Tuning the work function of NiPdSi2 (P2_1/m) by thickness of a film with (010) faces

The question addressed here is at which thickness of a film with (010) faces the work function of NiPdSi2 (P2_1/m) equals 5.03 eV to within 0.01 eV. Calculations with LDA in VASP 6.6.1 are used to answer it. The available runs are restricted to the settings 5.1, 6.7, 8.4 and 10.1 Å.

At 5.1 Å, the first run yields 4.81 eV. Because the initial run was made at the extreme setting and its value was too low, the search could continue in one direction only. At 6.7 Å the value is 4.92 eV. The last change went the right way but fell short, so the next run is made further on, at 8.4 Å. It gives 5.00 eV. The direction of the last step was correct, but the target was not reached. Continuing to 10.1 Å gives 5.03 eV. The value is within the tolerance of the target, so the search stops here, after four runs in total.